Using r2SCAN in VASP, we go through 9 crystals that contain boron one at a time, looking for an effective electron mass of 0.28 mₑ within 0.05 mₑ.

Here is the minimum direct gap for each candidate, taken from earlier calculations.

| candidate | structure | minimum direct gap (eV) |
|---|---|---|
| Sc2PbB2Se7 | R32 | 2.20 |
| AlBN2 | R-3m | 3.93 |
| YSc2BN4 | Pmmm | 0.66 |
| GaInBP3 | Imm2 | 0.69 |
| AlInB2N4 | Pm | 1.29 |
| ScBO3 | R-3c | 4.81 |
| AlInB2N4 | P3m1 | 1.26 |
| RbZn2BBr2O3 | R32 | 4.49 |
| RbZn2BO3F2 | R32 | 4.46 |

Among crystals that contain boron, a larger minimum direct gap mostly goes with a larger effective electron mass, according to earlier results. That helps us pick the next candidate.

Our first calculation, for RbZn2BBr2O3, gives 0.44 mₑ.

Too high, so we move to a smaller minimum direct gap and try AlBN2 (3.93 eV), which gives 0.42 mₑ.

The value is too high. Going to a smaller minimum direct gap, the next candidate is Sc2PbB2Se7 at 2.20 eV, giving 2.26 mₑ.

For Sc2PbB2Se7, the value went the wrong way despite the rule of thumb. Clearly the minimum direct gap does not decide everything, and the search continues. Since the result is above the target, we pick YSc2BN4, with a smaller minimum direct gap of 0.66 eV. Result: 0.31 mₑ.

That matches 0.28 mₑ within the tolerance, so this crystal is our answer.